The search covers 13 crystals that contain aluminium. For each candidate, VASP calculates the mean nearest-neighbour distance with PBE. The target is 2.39 Å, with a tolerance of 0.02 Å. For all candidates, the mean atomic mass is known in advance. It is listed in the following table.

| candidate | structure | mean atomic mass (u) |
|---|---|---|
| ScAl4GaN6 | Cm | 26 |
| AlGa3BAs5 | R3m | 62 |
| ScAlAs2 | P3m1 | 55 |
| NbAlMoC | P-6m2 | 57 |
| Al3InAs3P | R3m | 56 |
| Al2GaB3P6 | Cm | 28 |
| Al2Ga3InP6 | Pm | 47 |
| Al3In5P4N4 | P3m1 | 52 |
| Al2Ga4As3P3 | P-4m2 | 54 |
| TaAl5CuW | P4/mmm | 70 |
| AlGaSbP | P3m1 | 62 |
| Al2GaAuSb4 | Cm | 101 |
| AlCuSnAs2 | Pmmm | 72 |

In earlier results for crystals that contain aluminium, the mean atomic mass and the mean nearest-neighbour distance mostly rise together. Candidates with a higher mean atomic mass are therefore expected to have a larger mean nearest-neighbour distance. This guides the choice. Candidate one is Al3InAs3P. It yields 2.47 Å. This result is too high. The next candidate therefore has a lower mean atomic mass. It is Al2Ga3InP6, with a mean atomic mass of 47 u. Its result is 2.40 Å. This crystal meets the tolerance. The search among candidates is complete.